Search for the pressure that gives NaYS2 (R-3m) the wanted lattice parameter a

At which pressure does the lattice parameter a of NaYS2 (R-3m) reach 3.915 Å, within 0.002 Å? This was determined with PBEsol calculations in VASP. Runs are restricted to 0, 0.5, 1 and 2 GPa.

Starting at 0 GPa, the calculation yields 3.934 Å. Given that pressure usually shortens the lattice parameters, and that the value so far is too high, the next setting is 1 GPa. It gives 3.915 Å. With this value inside the tolerance, the search is complete.